Matching a target mean nearest-neighbour distance within crystals that contain tellurium

Using PBE in GPAW, we calculate the mean nearest-neighbour distance of 9 crystals that contain tellurium one by one until one reaches 3.042 Å within 0.009 Å.

The known mean atomic mass of all candidates appears in the table below.

| candidate | structure | mean atomic mass (u) |
|---|---|---|
| Sn2TeS3 | Ima2 | 77 |
| Zn3CdTe4 | P3m1 | 102 |
| InAuTe2 | P3m1 | 142 |
| Cd4Te3Se | P-4m2 | 114 |
| Zn8Te3Se2S3 | Pm | 72 |
| HgZnTe2 | P-4m2 | 130 |
| AlInTe3 | P6_3/mmc | 105 |
| CdPbTe2 | I4/mcm | 144 |
| Ge3Te2S | P-3m1 | 84 |

Among crystals that contain tellurium, a higher mean atomic mass mostly goes with a larger mean nearest-neighbour distance, according to earlier results. The search uses this to pick the next candidate. The first candidate is Ge3Te2S, and its mean nearest-neighbour distance comes out as 2.875 Å. The result falls short of the target. We therefore pick Cd4Te3Se, whose mean atomic mass is higher at 114 u, and obtain 2.798 Å. Cd4Te3Se breaks the rule of thumb, since its result moves away from the target. Other factors besides the mean atomic mass matter, so the search continues. Since the value lies below the target, we choose a higher mean atomic mass and calculate CdPbTe2 (144 u), which gives 3.040 Å. That matches the target of 3.042 Å, and the search stops after three runs.